Biaxial strain in the (001) plane as a handle on the density of TiBr4 (C2/c)

The task is to find the biaxial strain in the (001) plane that brings the density of TiBr4 (C2/c) to 4.25 g/cm³, within 0.02 g/cm³, using r2SCAN+D3(BJ) in VASP. Our options for the calculation are -2.4, -1.2, 0, +1.2 and +2.4 %. Any answer has to be one of these.

Our first run is at 0 %, and it returns 4.17 g/cm³. Here is the reasoning. The value is too low, and stretching a crystal usually lowers its density. Following that, we pick -2.4 % and get 4.34 g/cm³. Drawing a straight line through these two points, the target falls at roughly -1.1 %. We go to -1.2 %, the closest setting we can use, and get 4.25 g/cm³. That is within the tolerance, so we stop.